Search among crystals of space group P4/mbm for a prescribed elastic constant C13

Among 10 crystals of space group P4/mbm, one with an elastic constant C13 of 58.57 GPa, within 3.00 GPa, is sought. The elastic constant C13 is calculated for one candidate at a time at the PET-OMat-S level with UPET.

Below, the candidates are given with the volume per atom known from earlier calculations.

```
candidate  volume per atom (Å³)
Pr2SnPb2                  31.53
Ti2PtSi2                  14.90
Y2AgGe2                   21.91
CaY2Ge2                   24.93
Sc2Al2Sn                  20.84
Sc2Ag2Sn                  21.00
Ti2RuSi2                  14.70
Ga2Mo3                    15.38
Li2Sc2Sn                  20.18
Ti2CrB2                   10.72
```

Candidates are selected on the basis that, for crystals of space group P4/mbm, earlier results mostly link a larger volume per atom with a lower elastic constant C13.

1. Pr2SnPb2 is calculated first and gives 40.07 GPa.
2. A smaller volume per atom is sought next because the value is too low, and CaY2Ge2, with a volume per atom of 24.93 Å³, gives 40.59 GPa.
3. The value falls short of the target, so a candidate with a smaller volume per atom is chosen. For Y2AgGe2 (21.91 Å³), 57.71 GPa is obtained.

This result is within the tolerance, so this crystal was identified as the one sought.